### Finding among crystals of space group P-3m1 a crystal with a target minimum direct gap

Using r2SCAN+D3(BJ) in VASP, we calculated the minimum direct gap of one candidate at a time, looking among 12 crystals of space group P-3m1 for a value of 0.796 eV within 0.100 eV. The mean nearest-neighbour distance of each candidate was already known from earlier calculations and is listed below.

```
candidate    mean nearest-neighbour distance (Å)
Bi4As2Se3                                  2.890
Mg3Sb2                                     2.861
TiN2O6F2                                   1.403
ZrTi2S6                                    2.469
TiAs2O6F2                                  1.693
CaH2O2                                     1.245
HfSeS                                      2.588
BS                                         1.820
Mg2Sc2Te2S3                                2.550
Pd3P2S8                                    2.100
Mg2Al2Te2S3                                2.419
Mg2In2Te2S3                                2.562
```

For crystals of space group P-3m1, earlier results indicated that a larger mean nearest-neighbour distance mostly went with a smaller minimum direct gap. We used this to choose among the candidates.

A first run was made for BS, giving 3.449 eV.

The last value exceeded the target, so Mg3Sb2, with its larger mean nearest-neighbour distance of 2.861 Å, was calculated next, giving 1.752 eV.

Being too high, the result led to the choice of Bi4As2Se3, a crystal with a larger mean nearest-neighbour distance of 2.890 Å, which yielded 0.511 eV.

After three runs, the search was stopped. The results gathered and the guiding rule placed the mean nearest-neighbour distance of the wanted crystal between 2.861 Å and 2.890 Å, but no remaining candidate had a value there. Of the crystals computed, Bi4As2Se3 came closest, with 0.511 eV.